At which biaxial strain in the (0001) plane does the density of NiSb (NiAs type) reach 8.64 g/cm³? A deviation of 0.02 g/cm³ is allowed. The runs use PET-MAD-S 1.6 in UPET 0.3.1. The settings at which a calculation may be performed are restricted to -1, 0, +1 and +2 %.

The search begins at -1 %. There the value is 8.86 g/cm³. So far the result was too high. It is known that stretching a crystal usually lowers its density. That pointed to 0 % as the next setting. The run gave 8.77 g/cm³. A linear estimate from the last two runs points to about +1.4 %. The run at +1 % is the nearest possible. Its value is 8.68 g/cm³. Progress, but not enough. The next run goes further, to +2 %. The result is 8.58 g/cm³. Between +1 % and +2 % there is no other setting. The target, 8.64 g/cm³, falls between their results. Neither is close enough. The best result is 8.68 g/cm³, from +1 %. Interpolating linearly gives an estimate of about +1.4 %.